The question is at which strain along [0001] under uniaxial stress the volume per atom of NiO (R-3m) reaches 9.25 Å³, within 0.01 Å³. We answer it with rigid-ion Morse calculations in LAMMPS. For this question, the choice is limited to -2.4, -1.2, 0, +1.2 and +2.4 %, since those are the only settings at which runs are possible.

At −1.2 %, the result is 9.14 Å³. The current value is too low, and stretching a crystal usually gives it more volume. This points to 0 % as the next setting. The run gives 9.19 Å³. Drawing a straight line through the last two results, the target falls at about +1.4 %. The nearest setting we can use is +1.2 %. It gives 9.25 Å³. This falls inside the tolerance, so no further runs are needed. In total the search took three runs.